We look for the strain along [100] under uniaxial stress that brings the density of In2PN (Pmc2_1) to 5.704 g/cm³, within 0.004 g/cm³, using SevenNet-l3i5+D3(BJ) calculations in SevenNet 0.13.0. Each candidate setting must come from this list: -2, -1, 0, +1 and +2 %.

We start at 0 % and obtain 5.722 g/cm³. The current value is too high. It is known that stretching a crystal usually lowers its density, so the search shifts to +2 % and finds 5.682 g/cm³. A linear estimate from the last two results points to about +0.9 %. We run the closest setting, +1 %, and get 5.702 g/cm³. This result lies close enough to the target of 5.704 g/cm³, and the search ends after three runs.